## Finding the biaxial strain in the (001) plane that gives BaF2 (fluorite) the right density

The question is which biaxial strain in the (001) plane gives BaF2 (fluorite) a density of 5.11 g/cm³, within a tolerance of 0.01 g/cm³. Each step is a calculation with PBEsol, carried out in VASP 6.6.1. Runs are available at -3, -2, -1 and 0 % and at no other settings.

Starting at -2 %, the calculation returns 5.16 g/cm³.

So far the result is too high. Physics offers a guide here: stretching a crystal usually lowers its density. Following that hint, the next run uses -1 % and yields 5.11 g/cm³.

That is within the tolerance, so the search ends there, after two runs.